At which biaxial strain in the (100) plane would the in-plane stress of Na6WSiO8 (P2) come to 1.311 GPa, within 0.100 GPa? We answered this with PET-OMAD-S runs in UPET. The available runs covered -1, -0.5, +0.5 and +1 % and no other settings.

A first run at -0.5 % gave -0.676 GPa. +0.5 % came next and gave 0.645 GPa. It was chosen because the value had been too low and more stretching needs more tensile stress. Following a straight line through the previous two runs to about +1.00 %, we ran at the nearest setting, +1 %, and obtained 1.272 GPa. The value was within the tolerance, which ended the search.

The runs are listed below in the order in which they were done.

| strain (%) | in-plane stress (GPa) |
|---|---|
| -0.5 | -0.676 |
| 0.5 | 0.645 |
| 1 | 1.272 |